### Search among films that contain nickel for a target maximum atomic spin moment

I looked for a crystal among 11 films that contain nickel with a maximum atomic spin moment of 0.711 μB, within 0.090 μB, calculating the maximum atomic spin moment for one candidate at a time with vdW-DF-cx in SIESTA. Before these calculations, I relaxed all structures with PBEsol. From earlier calculations, I have the following values of density of states near the Fermi level for the candidates.

```
candidate       crystal structure                    film  DOS within 0.2 eV of the Fermi level (states/eV per atom)
Fe3Ni5Cu2(110)                  –  9 Å, Cu at the surface                                                      0.758
NiPt(11-20)               WC type                   8.0 Å                                                      1.646
NiPd3(001)                   C2/c                   6.6 Å                                                      1.819
FeNi(100)                  P4/nmm                   7.3 Å                                                      1.126
CoNiRu(010)                  Pmm2                   5.3 Å                                                      1.628
Fe3Ni5Ru2(110)                  –  9 Å, Ru at the surface                                                      1.486
NiCu(001)                    C2/m                   8.5 Å                                                      1.244
Ni2Pt(001)                   P2/m                  18.8 Å                                                      1.642
Ni5Pd(001)                   P2/m                  12.2 Å                                                      1.774
Fe3Co2Ni5(110)                  –  9 Å, Co at the surface                                                      1.028
Fe5CoNi2(010)                Cmm2                   5.8 Å                                                      1.014
```

Among films that contain nickel, a higher density of states near the Fermi level has mostly gone with a smaller maximum atomic spin moment in earlier results, and I chose candidates accordingly.

Starting with NiPt(11-20), I obtain 0.838 μB.

Because this is too high, I picked Ni5Pd(001) next, with a higher density of states near the Fermi level (1.774 states/eV per atom). The calculation yields 0.737 μB.

That is within the tolerance of the target, and I stopped the search at this crystal.